Thickness of a film with (11-20) faces and the minimum direct gap of ZnGeN2 (R3m)

The runs below seek the thickness of a film with (11-20) faces at which ZnGeN2 (R3m) has a minimum direct gap of 0.31 eV, within 0.03 eV. All of them were carried out with PBE in GPAW 26.7.0. The settings available for runs are 4.8, 6.4, 8.1 and 9.7 Å, and each run uses exactly one of them.

At 8.1 Å, the starting point, the calculation yields 0.43 eV.
The result is too high, but one run cannot show which way the setting should change, so the next calculation is done at 4.8 Å. It gives 0.85 eV.
The result moved in the wrong direction, so the next calculation is placed on the opposite side, at 9.7 Å. It gives 0.31 eV.
This meets the target of 0.31 eV within the tolerance, and the search stopped after three runs in total.